Search of crystals that contain chlorine for a target formation energy

The search covers 12 crystals that contain chlorine. Target: a formation energy of −0.97 eV/atom, tolerance 0.04 eV/atom. Each candidate is calculated separately with PBE in GPAW.

Mean nearest-neighbour distance for each candidate, from earlier calculations:

| candidate | structure | mean nearest-neighbour distance (Å) |
|---|---|---|
| Cs2Li2BrCl3 | P-4m2 | 2.721 |
| RbCl | rock salt | 3.339 |
| YBe2N2Cl | P-6m2 | 2.014 |
| InTl2AgCl6 | P-3m1 | 2.710 |
| Cs2ZnCdBr3Cl3 | P3m1 | 2.830 |
| Sc2PBr2Cl | Pmmm | 2.617 |
| Cu2Ag2BrCl3 | Pmm2 | 2.608 |
| LaCl3 | Fm-3m | 3.089 |
| Li12IBr2Cl9 | C2/m | 2.578 |
| Cs2Au2Br3Cl3 | Fmm2 | 2.720 |
| CsScCl3 | cubic perovskite | 2.801 |
| Cs2Li2Br3Cl | P4mm | 2.798 |

The choice of candidate follows a trend seen in earlier results for crystals that contain chlorine. There, a larger mean nearest-neighbour distance mostly comes with a lower formation energy.

1. Candidate 1: Cs2Li2BrCl3. Result: −1.89 eV/atom.
2. The result is below the target, so the next candidate has a smaller mean nearest-neighbour distance: YBe2N2Cl, at 2.014 Å. It gives −0.95 eV/atom.

YBe2N2Cl meets the target with −0.95 eV/atom, after two runs.